### Share of I replaced by Br required for a specified lattice parameter b in SnH5CI3N2 (Amm2)

Objective: find the share of I replaced by Br at which the lattice parameter b of SnH5CI3N2 (Amm2) reaches 7.757 Å, within 0.040 Å. Method: PBEsol+D3 calculations in SIESTA. Calculations can be carried out for 0, 33.3, 66.7 and 100 % only, and at no other setting.

The first run, at 33.3 %, gives 8.071 Å. Since the result exceeds the target and a single point gives no direction, a probe at 0 % follows. It returns 8.501 Å. Drawing a straight line through the last two points puts the target near 58 %. The run at 66.7 %, the closest available setting, gives 8.058 Å. Correct direction, insufficient step. Next: 100 %. Result: 7.767 Å. The result meets the target of 7.757 Å within tolerance. The search ends after four runs.